### Crystals of four elements: search for a given effective hole mass

Goal: find among 11 crystals of four elements a crystal whose effective hole mass is 0.773 mₑ, within 0.080 mₑ. Each candidate was calculated separately with r2SCAN in GPAW.

From earlier calculations we had the following values of band gap for the candidates.

| candidate | band gap (eV) |
|---|---|
| LiScAg2Cl6 (Fm-3m) | 2.2 |
| Sr2TaAlO6 (P4/mmm) | 1.4 |
| Zn2BeHg3S6 (Cm) | 1.0 |
| SrMgC2O6 (Pmc2_1) | 5.1 |
| LaLuAl2O6 (R32) | 5.4 |
| MgCdB4H16 (Cmm2) | 5.1 |
| Mg2CdSe2S (Imm2) | 2.6 |
| SrCa3Zn2As4 (Amm2) | 0.6 |
| Cs2AgBiBr6 (Fm-3m) | 1.6 |
| Zn6WMoN8 (Pm) | 2.5 |
| CsKH2F4 (I422) | 7.3 |

Earlier results for crystals of four elements showed that those with a larger band gap mostly have a larger effective hole mass. This guided the choice of candidates.

First calculated was MgCdB4H16, with an effective hole mass of 1.813 mₑ. The value was above the target. We moved to a smaller band gap and took Zn6WMoN8 (2.5 eV), which gave 1.397 mₑ. Too high. The next candidate, Zn2BeHg3S6, had a smaller band gap of 1.0 eV and came out at 0.354 mₑ. Following a straight line through the last two points, we aimed for a band gap of about 1.6 eV. The nearest remaining crystal, Cs2AgBiBr6 at 1.6 eV, gave 0.389 mₑ. Too low. The next candidate, LiScAg2Cl6, had a larger band gap of 2.2 eV and came out at 1.377 mₑ. The search ended without a match. Based on the results so far and the rule that guided the search, the wanted crystal should have had a band gap between 1.6 eV and 2.2 eV, but none of the untried candidates fell in that range. The closest result was that of Cs2AgBiBr6, at 0.389 mₑ.